For NiCuRu (Imm2), the aim is to find the strain along [010] under uniaxial stress at which the mean nearest-neighbour distance comes to 2.516 Å within 0.001 Å. Calculations with PET-OMAD-S, carried out in UPET, settle the matter. Only the settings 0, +0.8, +1.6 and +2.4 % are open to calculation, which means that the value in question has to be located within this fixed set.

Starting at 0 %, one obtains 2.521 Å.

The search began at an end of the available settings, where the result proved too high. With every remaining option on the opposite side, the natural next step was +0.8 %, and it produced 2.516 Å.

With this value inside the tolerance, the search comes to an end.